### Crystals of space group Amm2 screened for a target bulk modulus

The question addressed here is which of 13 crystals of space group Amm2 reaches a bulk modulus of 53.41 GPa, with a tolerance of 8.00 GPa. It is answered by calculating the bulk modulus with PET-OMat-S in UPET 0.3.1, candidate by candidate. The table below shows the volume per atom of each candidate, as obtained in earlier calculations.

| candidate | volume per atom (Å³) |
|---|---|
| SrTiZnNi2 | 18.8 |
| Al8SiCS2N4 | 14.1 |
| HfTi3CN3 | 10.3 |
| MnCdCu4Sn2S8 | 21.1 |
| TaVFe2O8 | 13.0 |
| Al2CuRu | 13.4 |
| Co3Ni3W2 | 11.7 |
| Al2Co3Cu3 | 11.8 |
| YPdC2 | 13.8 |
| PdPt5SiGe2 | 15.5 |
| Al5Ag3 | 16.9 |
| La2Ni5Cu5 | 14.9 |
| IrMoO5 | 13.4 |

In earlier results for crystals of space group Amm2, those with a larger volume per atom have, for the most part, a lower bulk modulus. The selection of candidates takes this into account.

The search begins with Al8SiCS2N4, for which the calculated bulk modulus is 122.56 GPa.

Too high, so Al5Ag3 is tried next, with a larger volume per atom of 16.9 Å³. Its result is 79.46 GPa.

A straight line through the last two results puts the target at a volume per atom of about 18.6 Å³. Among the remaining candidates, SrTiZnNi2 comes nearest, with 18.8 Å³, and it gives 51.77 GPa.

With this result inside the tolerance, the crystal sought has been found after three runs.